Sifting through crystals that contain silicon for a given longitudinal speed of sound

Among 14 crystals that contain silicon, the aim is one with a longitudinal speed of sound of 5.896 km/s, give or take 0.100 km/s. The longitudinal speed of sound is calculated with PET-OMAD-S in UPET for one candidate after another.

For every candidate, the mean nearest-neighbour distance is known from previous calculations:

\begin{tabular}{lr}
\hline
candidate & mean nearest-neighbour distance (Å) \\
\hline
TaSi5Ge6 (C2) & 2.41 \\
V10SiPbB4 (I422) & 2.18 \\
Si5Ge4Sn3C4 (P3m1) & 2.16 \\
SiGe2 (C2/m) & 2.38 \\
ZrSi4GeN8 (R3m) & 1.87 \\
VW2Si3 (Cm) & 2.47 \\
Si7C3 (R3m) & 1.98 \\
ZrMoSi2Ge2 (Amm2) & 2.72 \\
HfSi5C6 (R3) & 1.90 \\
Hf2TiSi6 (C222) & 2.59 \\
Si3Ge (P2/m) & 2.36 \\
Zr2Si2SeS (P4mm) & 2.63 \\
LuYOs4Si4 (Cmmm) & 2.53 \\
ZrSiC2 (P6\_3mc) & 1.96 \\
\hline
\end{tabular}

Previous results offer a hint for crystals that contain silicon: where the mean nearest-neighbour distance is larger, the longitudinal speed of sound is mostly lower.

The search starts with V10SiPbB4, which gives 7.307 km/s. Since the value is above the target, VW2Si3 follows, its mean nearest-neighbour distance of 2.47 Å being larger. It returns 5.977 km/s. That matches the target of 5.896 km/s, so this crystal is the one sought.